At which biaxial strain in the (100) plane does the volume per atom of V3Al3N8 (Pm) come to 12.15 Å³, within 0.01 Å³? This was determined from SevenNet-l3i5 calculations in SevenNet. Within this study, runs can be made at 0, +0.5, +1 and +1.5 % and at no other setting.

At 0 %, the initial calculation yields 12.10 Å³. At this stage the result was too low. It is known that stretching a crystal usually gives it more volume, so +1 % was chosen next, giving 12.17 Å³. From a straight line through the two most recent points, the target lies at roughly +0.71 %. At +0.5 %, the closest setting available, we obtain 12.12 Å³. No setting reached the target of 12.15 Å³. The neighbouring settings +0.5 % and +1 % bracket it, but neither result lies within the tolerance. The closest is +1 %, with 12.17 Å³, and linear interpolation between the two results places the target at about +0.80 %.